I want to find the biaxial strain in the (100) plane at which Ba3Ti2SnO9 (P4/mmm) has an in-plane stress of 1.5 GPa, to within 0.4 GPa. The runs use r2SCAN+D3(BJ)-ATM in the unnamed plane-wave code. The setup allows runs at -1, -0.5, +0.5 and +1 %, with no settings in between or beyond these.

I start at −1 %, which gives −3.7 GPa.

So far the result is too low. It is known that more stretching needs more tensile stress. That points to −0.5 % as the next setting, and it gives −1.8 GPa.

A straight line through the last two runs reaches the target at about +0.37 %. The nearest available setting is +0.5 %, which gives 1.7 GPa.

The target of 1.5 GPa is now met within the tolerance, so the search ends after three runs.